## Finding the strain along [110] under uniaxial stress that sets the maximum atomic spin moment of Co3Ni3PtW (P-4m2)

This search looks for the strain along [110] under uniaxial stress at which Co3Ni3PtW (P-4m2) has a maximum atomic spin moment of 1.704 μB, within 0.005 μB. Each run uses r2SCAN in VASP 6.6.1. Runs are available only at -2, -1, 0, +1 and +2 %.

Run one is at 0 % and gives 1.681 μB. This is below the target. A second run at -1 % is needed to see the trend. It gives 1.656 μB. From a straight line through the last two runs, the target lies at about +0.9 %. At +1 %, the nearest setting, the result is 1.702 μB. The search finished after three runs. The last result is within the tolerance.